For Li2Mg2CO (R3m), where does the volume per atom hit 10.77 Å³, to within 0.03 Å³, as we vary the pressure? We find out with MACE-MPA-0+D3(BJ) in MACE 0.3.16. What we have to work with is a fixed set of settings, namely 0, 1.5, 3, 4.5 and 6 GPa.

The first run is at 4.5 GPa, and it comes out at 10.44 Å³. The value so far is too low, and since pressure lowers the volume per atom, the next setting to try is 1.5 GPa, which gives 10.76 Å³. That is within the tolerance of the target, so the search stops here.